This search covered 16 films that contain germanium and sought an ionisation energy of 4.3 eV, within 0.1 eV. Each candidate was calculated individually with PBEsol using VASP.

The band gap of each candidate, known from earlier calculations, is listed below.

```
candidate          crystal structure                     film  band gap (eV)
Ge3Sn(11-20)                    P3m1          4.2 Å, H-capped           2.48
Mg2Ge(111)              antifluorite                    7.4 Å           0.66
Ge5Sn(11-20)                    P3m1          4.1 Å, H-capped           1.65
GeSn4Te4Se(11-20)                R3m                    4.3 Å           0.65
Ga2SiGeO7(010)                    Cm                   12.4 Å           2.74
GeTe(001)                  rock salt                    4.3 Å           0.34
SiGe(010)                       Imm2          3.9 Å, H-capped           1.92
LiGeBO4(100)                     I-4                    4.5 Å           2.22
Ge2Sn(100)                      C2/m         12.6 Å, H-capped           0.19
Ge4SnTe4S(11-20)                 R3m                    8.4 Å           0.63
GeS2(110)                      I-42d                    9.8 Å           1.97
Ge2TeS(010)                       Cm                   11.9 Å           0.68
Si3GeSn2C4(11-20)                R3m                    3.4 Å           0.77
Si3Ge2C(11-20)                  P3m1                    3.6 Å           0.53
ZrGeO4(100)                     Cmmm                    6.5 Å           1.73
Ge3Pb2Te5(11-20)                   –  10 Å, Pb at the surface           0.19
```

The selection relied on a trend observed earlier for films that contain germanium: where the band gap was larger, the ionisation energy was mostly higher as well.

For Si3GeSn2C4(11-20), calculated first, the ionisation energy came out as 4.8 eV. As the result was too high, Si3Ge2C(11-20) followed, with a smaller band gap of 0.53 eV. It gave 4.9 eV. Against the expected tendency, Si3Ge2C(11-20) gave a value further from the target. The band gap was therefore not the only factor, and the search went on. As the result was too high, Ge2Sn(100) followed, with a smaller band gap of 0.19 eV. It gave 4.3 eV. This crystal was accordingly the one sought, and no further candidates were examined after three runs.